The aim is to find the biaxial strain in the (001) plane at which the strain normal to the plane of Au4PbBi (F-43m) reaches -2.669 %, within 0.300 %. This is determined by a series of MACE-MPA-0 calculations in MACE. Within this study, a crystal can be evaluated at -1.6, -0.8, +0.8 and +1.6 % only.

Starting at -1.6 %, one obtains 2.587 %. So far the value is too high. It is known that a crystal that is stretched in a plane usually gets thinner across it. The search therefore moves to +0.8 %, and the result is -1.283 %. A linear estimate from the last two runs places the target near +1.66 %. The closest setting available is +1.6 %, which yields -2.556 %. This value satisfies the tolerance, and the search therefore ends.